The task is to find a crystal with an effective hole mass of 1.8 mₑ, within 0.1 mₑ. There are 9 crystals that contain aluminium to choose from. We calculate them one by one with PBEsol in Quantum ESPRESSO. We already have the band gap for all candidates from earlier calculations. They are listed below.

| candidate | band gap (eV) |
|---|---|
| AlCuS2 (I-42d) | 1.714 |
| Al2GaAsP2 (I-4m2) | 1.391 |
| ScAlO3 (R32) | 4.409 |
| Al2InAsP2 (I-4m2) | 1.411 |
| AlGaInP3 (Imm2) | 1.410 |
| AlPSe4 (I-4) | 1.051 |
| AlGa3P4 (I-42m) | 1.482 |
| Al6GaInN8 (Pm) | 2.430 |
| LaAl2BiO6 (R32) | 2.698 |

The band gap helps us here. In earlier results for crystals that contain aluminium, crystals with a larger band gap mostly also had a larger effective hole mass.

We begin with AlPSe4 and obtain 0.7 mₑ. Too low. We need a larger band gap, so we take LaAl2BiO6 (2.698 eV). It gives 1.8 mₑ. It is within the tolerance, so the search ends with this crystal.